Which of 8 crystals that contain rubidium has a mean nearest-neighbour distance of 3.47 Å, within 0.03 Å? Candidates are run in turn with PBEsol in SIESTA.

The mean atomic mass is already known for all candidates and is listed as follows.

| candidate | mean atomic mass (u) |
|---|---|
| Rb2NbCl6 (Fm-3m) | 53 |
| Rb2Sn2I3Cl3 (Pmmm) | 90 |
| Rb3Bi (Fm-3m) | 116 |
| Rb2CuSbCl6 (P-3m1) | 57 |
| RbSb2 (cubic Laves) | 110 |
| Rb2SnBr6 (Fm-3m) | 85 |
| Rb2WCl6 (Fm-3m) | 63 |
| Rb2S (antifluorite) | 68 |

Among crystals that contain rubidium, a higher mean atomic mass has mostly gone with a larger mean nearest-neighbour distance in earlier results, and the search uses this to choose the next candidate.

Rb2Sn2I3Cl3 is calculated first and gives 3.07 Å. The result is too low. RbSb2, with a higher mean atomic mass (110 u), follows and gives 3.47 Å. The search ends here with this crystal. Total: two runs.